Strain along [001] under uniaxial stress needed for a target volume per atom of Al2InBN4 (P-42m)

Task: set the strain along [001] under uniaxial stress so that the volume per atom of Al2InBN4 (P-42m) is 10.158 Å³, within 0.007 Å³. Method: PET-MAD-S 1.6. Program: UPET. The choice of setting is limited to -2, -1, 0, +1 and +2 %.

First run at 0 %. Result: 10.234 Å³. The value so far is too high. Since stretching a crystal usually gives it more volume, the next setting is -1 %. It gives 10.197 Å³. Drawing a straight line through the last two results points to about -2.1 %. The next run is at -2 %, the nearest possible. It gives 10.162 Å³. This is close enough. The search stops.

All runs described above are given below, in order.

\begin{tabular}{lr}
\hline
strain (\%) & volume per atom (Å³) \\
\hline
0 & 10.234 \\
-1 & 10.197 \\
-2 & 10.162 \\
\hline
\end{tabular}